Tuning the volume per atom of HfTi3O8 (Immm) by strain along [100] under uniaxial stress

I want to find the strain along [100] under uniaxial stress at which HfTi3O8 (Immm) has a volume per atom of 10.995 Å³, within 0.005 Å³. For this, I run PET-MAD-S 1.6 calculations in UPET. I can run the calculations only at the following settings: -0.8, 0, +0.8 and +1.6 %.

At 0 %, the first calculation yields 10.938 Å³.

The last run left the value too low. Given that stretching a crystal usually gives it more volume, the next setting should be +1.6 %. With it I get 10.998 Å³.

With this the target is met, and I close the search after two runs.